**Search for a target Debye temperature among crystals that contain tin**

This section searches 10 crystals that contain tin for one whose Debye temperature is 631.7 K, within 20.0 K. Each candidate is calculated separately with MACE-MPA-0 in MACE 0.3.16. The table below lists the mean nearest-neighbour distance of each candidate as obtained in earlier calculations.

| candidate | mean nearest-neighbour distance (Å) |
|---|---|
| InCuGeSnO6 (R3) | 1.9923 |
| Si3Sn9O16 (C222) | 1.9292 |
| GeSn (zinc blende) | 2.6447 |
| ZrSiSn2O8 (Cmm2) | 1.9250 |
| CuAgSnBi (P3m1) | 2.7447 |
| KLaSn2O6 (P4/mmm) | 2.2079 |
| CoNi3Sn4 (P2/m) | 2.5901 |
| HfSiGeSnO8 (P-1) | 1.8745 |
| Sc2GeSnO7 (Cm) | 1.8925 |
| SiGeSnPb2C3 (Pmm2) | 2.1553 |

In selecting candidates, use was made of the observation that crystals that contain tin with a larger mean nearest-neighbour distance mostly have a lower Debye temperature, according to earlier results.

For the first candidate, Si3Sn9O16, the Debye temperature comes out as 282.7 K.

This result is too low, so a crystal with a smaller mean nearest-neighbour distance is taken next: HfSiGeSnO8, with 1.8745 Å. It gives 618.9 K.

As the result lies within the tolerance, the search ended with this crystal.